The target is a mean nearest-neighbour distance of 2.0357 Å, within 0.0300 Å. There are 9 crystals that contain nitrogen to choose from. Each is calculated in turn with LDA in CP2K 2026.2.

The table below gives the mean atomic mass of each candidate, which is already known.

```
candidate        mean atomic mass (u)
Al4N3F3 (C2)                     20.7
ZrInN2 (P4/mmm)                  58.5
Ga3InN4 (Pm)                     47.5
NaNO2 (Imm2)                     17.2
GaInSbN (P3m1)                   80.1
ScB7N8 (Pmm2)                    14.5
ScAl3Ga2N6 (Cm)                  29.1
In3AsPN (P3m1)                   77.4
GaSbN2 (P-4m2)                   54.9
```

We choose candidates using a trend in earlier results for crystals that contain nitrogen. In these, the mean nearest-neighbour distance is mostly larger when the mean atomic mass is higher. We start with In3AsPN, which gives 2.3617 Å. Since the value is too high, we move to a lower mean atomic mass. The candidate is Ga3InN4 (47.5 u), which gives 1.9545 Å. A linear estimate from the last two results gives a mean atomic mass of about 53.5 u. The closest remaining candidate is GaSbN2, at 54.9 u. It gives 2.0422 Å. The result is close enough to the target of 2.0357 Å. This crystal is the answer, found after three runs.